The search covers 10 crystals of space group I4/mmm, looking for a maximum zone-centre phonon frequency without LO shift of 353.62 cm⁻¹ within 20.00 cm⁻¹, and each candidate is calculated individually with MACE-MPA-0+D3(BJ) in MACE.

Earlier calculations already give the mean nearest-neighbour distance for every candidate, as listed here:

| candidate | mean nearest-neighbour distance (Å) |
|---|---|
| Nb2PbSb2O9 | 2.10 |
| Bi2SeO2 | 2.52 |
| LiAgO | 1.98 |
| Gd2SO2 | 2.43 |
| Ca4Sb2O | 2.66 |
| Ba3Lu2O6 | 2.27 |
| Gd2SeO2 | 2.45 |
| BaO2 | 1.88 |
| Gd2TeO2 | 2.49 |
| Li2NiH4 | 1.68 |

Since earlier results for crystals of space group I4/mmm show that a larger mean nearest-neighbour distance mostly comes with a lower maximum zone-centre phonon frequency without LO shift, that relation is used to decide which candidate to try. For the first candidate, LiAgO, the calculated maximum zone-centre phonon frequency without LO shift is 687.58 cm⁻¹. Being too high, this calls for a candidate with a mean nearest-neighbour distance that is larger. Ba3Lu2O6, at 2.27 Å, gives 548.46 cm⁻¹. The result is too high, so a crystal whose mean nearest-neighbour distance is larger comes next. That is Gd2SO2 (2.43 Å), which gives 529.67 cm⁻¹. That is too high, so the next candidate should have a mean nearest-neighbour distance that is larger: Bi2SeO2, with 2.52 Å. It gives 429.97 cm⁻¹. A straight line through the last two results puts the target at a mean nearest-neighbour distance of about 2.59 Å. Of the remaining candidates, Ca4Sb2O comes closest at 2.66 Å, and it gives 348.10 cm⁻¹. This crystal fits the requirement, so no further candidates need to be checked.